The question is which of 15 crystals of space group I4mm that contain sulfur reaches a density of 2.68 g/cm³, within 0.20 g/cm³. I compute the candidates one by one with PBEsol in VASP 6.6.1. For all candidates, the mean atomic mass is known in advance:

| candidate | mean atomic mass (u) |
|---|---|
| ScBiSO2 | 63.60 |
| CdSnPb3S5 | 101.30 |
| BaSr2Sc2S6 | 54.08 |
| ZrPtGe3S7 | 60.72 |
| Mg4PbSe2S3 | 55.85 |
| YScV2Si4S4 | 39.69 |
| Zn4PbSe2S3 | 72.28 |
| K4Li4TeS3 | 33.99 |
| GeSn4Te3S2 | 99.44 |
| Ba2Ca2BiSbS | 102.52 |
| K4Li4Se3S | 37.76 |
| TaSbS5 | 66.14 |
| K4Li4SeS3 | 29.94 |
| TaNbS5 | 62.02 |
| Ca2Pb2BiSbS | 122.48 |

My choice was guided by earlier results for crystals of space group I4mm that contain sulfur. In these, a higher mean atomic mass mostly comes with a higher density.

1. My first calculation is for K4Li4TeS3 and gives 2.44 g/cm³.
2. The result is too low. I move to a higher mean atomic mass and try K4Li4Se3S (37.76 u), which gives 2.71 g/cm³.

So this crystal is the one I was looking for, found after two runs.